This search targets a density of 6.545 g/cm³ (within 0.100 g/cm³) for Ge3N4 (Fd-3m), varying the share of Ge replaced by Si. All runs use PBEsol in VASP 6.6.1. Runs can be performed at 0, 33.3, 50, 83.3 and 100 %, but not at any intermediate setting.

A first run at 83.3 % gives 4.498 g/cm³. That is below the target. A second run, at 50 %, gives 5.387 g/cm³ and shows the direction. A straight line through the last two runs reaches the target at about 7 %. The nearest available setting, 0 %, gives 6.528 g/cm³. The result falls within the tolerance, and no further runs are needed.